# LaScO3 (P-6m2): choosing the pressure to reach a given mean nearest-neighbour distance

Calculations with Quantum ESPRESSO at the PBEsol level were used to find the pressure for which the mean nearest-neighbour distance of LaScO3 (P-6m2) lies within 0.0020 Å of 2.1739 Å. I could run the calculations only at the following settings: 0, 1.5, 3 and 6 GPa.

The starting point was 3 GPa, where the value came out as 2.1907 Å.
The last result was too high, and because pressure usually brings the atoms closer together, the following run used 6 GPa. It returned 2.1748 Å.
The result meets the target of 2.1739 Å within the tolerance, which ended the search after two runs.